The search covers 13 crystals of three elements. For each candidate, SIESTA 5.4.2 calculates the Debye temperature with vdW-DF-C09. The target is 365.77 K, with a tolerance of 30.00 K. The following table lists the mean atomic mass of the candidates, which is already known.

```
candidate                  mean atomic mass (u)
GaBP2 (P3m1)                              35.62
LiGaGe (half-Heusler)                     49.76
Ti3NbN4 (Pm-3m)                           36.57
TaCuO3 (R-3c)                             58.50
Ca2SO (P4/mmm)                            32.05
YHfNi4 (F-43m)                            83.69
NiAuBi2 (P-3m1)                          168.41
Zn3CuO4 (Pm-3m)                           40.46
MgGeN2 (R-3m)                             31.24
HfPtSi (half-Heusler)                    133.89
BaTaO3 (cubic perovskite)                 73.26
NiRuBi2 (P-3m1)                          144.43
SrInSn (P6_3/mmc)                        107.05
```

Earlier results cover crystals of three elements. They show that a higher mean atomic mass mostly comes with a lower Debye temperature. The workflow uses this to pick candidates.

NiAuBi2 is calculated first. It gives 175.13 K.

The target is higher than this result. The next choice is HfPtSi, whose mean atomic mass is lower, at 133.89 u. It gives 307.59 K.

Fitting a straight line to the last two results gives a mean atomic mass of about 118.73 u. Of the candidates left, SrInSn is closest, with 107.05 u. It yields 204.48 K.

The result for SrInSn moved away from the target, against the rule of thumb. So the mean atomic mass is not all that counts. The search continues. Since the value is too low, the next crystal needs a lower mean atomic mass. BaTaO3 has a mean atomic mass of 73.26 u. Its calculated value is 464.84 K.

From the two latest results, a linear estimate puts the target at a mean atomic mass of 86.12 u. The next candidate is YHfNi4, whose mean atomic mass is 83.69 u. The calculation gives 380.56 K.

The sought crystal has been found. No further candidates are checked.